Consider 11 crystals that contain calcium. Using MACE-MPA-0 in MACE, we calculate the Debye temperature candidate by candidate until one reaches 388 K within 8 K. The table below lists, for each candidate, the mean nearest-neighbour distance obtained in earlier calculations.

| candidate | mean nearest-neighbour distance (Å) |
|---|---|
| CaNb2PbO6 (P4/mmm) | 2.1873 |
| Ca2TaBiO6 (C2/m) | 2.1119 |
| Ca6SnPbO2 (Fm-3m) | 2.6470 |
| Ca2SiCO6 (R32) | 1.6223 |
| CaMgO4 (P2_1/c) | 1.7413 |
| CaHfRu4Ge4 (C2/m) | 2.5455 |
| Ca3SbN (Pm-3m) | 2.6357 |
| Ca2ZrTaO6 (P4/mmm) | 2.1866 |
| KCa4AsO3 (P-6m2) | 2.3895 |
| Ca8Bi3PO2 (Amm2) | 2.6714 |
| Ca3ZnO (Pm-3m) | 2.6256 |

For crystals that contain calcium, earlier results indicate that mean nearest-neighbour distance and Debye temperature mostly run against each other. A larger mean nearest-neighbour distance tends to mean a smaller value of Debye temperature, and we let this steer the search.

First we calculate Ca6SnPbO2 and obtain a Debye temperature of 360 K.

We are below the target and therefore move to a smaller mean nearest-neighbour distance. For CaHfRu4Ge4, at 2.5455 Å, we find 274 K.

Contrary to our rule of thumb, CaHfRu4Ge4 takes us further from the target. Clearly the mean nearest-neighbour distance does not decide everything, and the search goes on. Since the result is too low, we choose Ca2ZrTaO6, whose mean nearest-neighbour distance of 2.1866 Å is smaller. The calculation gives 474 K.

Joining the last two results by a straight line, we expect the target near a mean nearest-neighbour distance of 2.3409 Å. The closest remaining candidate is KCa4AsO3, at 2.3895 Å, which yields 293 K.

From a linear estimate through the last two results, the target should lie at a mean nearest-neighbour distance near 2.2830 Å. Of the candidates still open, CaNb2PbO6 at 2.1873 Å is nearest. It gives 393 K.

The result meets the condition, so this is the crystal sought, found after five runs.